We sought, among 12 crystals of space group C2/m that contain platinum, a crystal with a Young's modulus of 200 GPa to within 8 GPa. Candidates were calculated one after another with PET-OMat-S using UPET.

For each candidate, the formation energy is already available from earlier calculations and is given in the table below.

```
candidate   formation energy (eV/atom)
FeCo2Pt3                        -0.152
Cd4Pt3                          -0.205
FeCo3Ni3Pt                      -0.043
PtSn3Se4S4                      -0.379
Al3NiPtRu                       -0.793
Hf4CdPt                         -0.382
Ni3Cu5Pt2                       -0.088
Fe4Co2NiPt                      -0.045
Co3PtSi8                        -0.453
Ga2Pt3Sb2                       -0.484
CoNi3Pt2                        -0.050
NiPtRu2                          0.096
```

Earlier results for crystals of space group C2/m that contain platinum show that those with a higher formation energy mostly have a higher Young's modulus. This trend was used to guide the choice among the candidates.

The search started with PtSn3Se4S4, whose Young's modulus comes out as 57 GPa.

With the value below the target, the search moved to NiPtRu2, a crystal with a higher formation energy (0.096 eV/atom), which gives 317 GPa.

A straight line through the two most recent results meets the target at a formation energy near -0.118 eV/atom. The nearest remaining candidate, Ni3Cu5Pt2 with -0.088 eV/atom, gives 189 GPa.

Fitting a straight line to the last two points, the target corresponds to a formation energy near -0.072 eV/atom. CoNi3Pt2, at -0.050 eV/atom, is the nearest candidate left and yields 245 GPa.

The search concluded without a match. On the basis of the results obtained and the rule that guided the selection, the desired crystal should have a formation energy between -0.088 eV/atom and -0.050 eV/atom, but none of the untried candidates falls within this interval. The closest result was that of Ni3Cu5Pt2, at 189 GPa.